The aim is to find, among 11 crystals of three elements, a crystal with an effective electron mass of 0.44 mₑ, allowing 0.03 mₑ. Calculations with PBEsol in GPAW 26.7.0 are done for one candidate after another. For each candidate, the table below lists the band gap obtained in earlier calculations.

```
candidate	band gap (eV)
K2SiF6 (Fm-3m)	7.5
Ba3GeS4 (Pm-3m)	1.2
Zn2HgSe3 (Imm2)	0.3
NaBCl4 (Cmcm)	5.5
Cs3CdCl5 (I4/mcm)	3.5
LaAs3O8 (Cm)	2.0
AlBO3 (R-3c)	5.8
Cs2MnF4 (I4/mmm)	2.4
MgHg2S3 (I-4m2)	0.5
GaInN2 (R-3m)	0.5
LiAlTe2 (R3m)	0.3
```

The choice of candidates is guided by earlier results for crystals of three elements, in which a larger band gap usually came with a larger effective electron mass.

Starting with Zn2HgSe3, we obtain an effective electron mass of 0.04 mₑ. Being below the target, this result leads us to Cs2MnF4, which has a larger band gap of 2.4 eV. The calculation returns 0.43 mₑ. This crystal is therefore the one being looked for, and the search stops.